This section looks for the strain along [100] under uniaxial stress at which the density of Sc2AlIn3N6 (Pm) comes to 6.525 g/cm³ (to within 0.007 g/cm³). The calculations use PBEsol in VASP. A run may be requested at -2, -1, 0, +1 and +2 %, but not at any other setting.

The first run, at 0 %, gives 6.590 g/cm³. The current value is too high. It is known that stretching a crystal usually lowers its density, so the appropriate next step is +2 %, for which the value is 6.524 g/cm³. The value lies inside the tolerance, so the search finishes with two runs.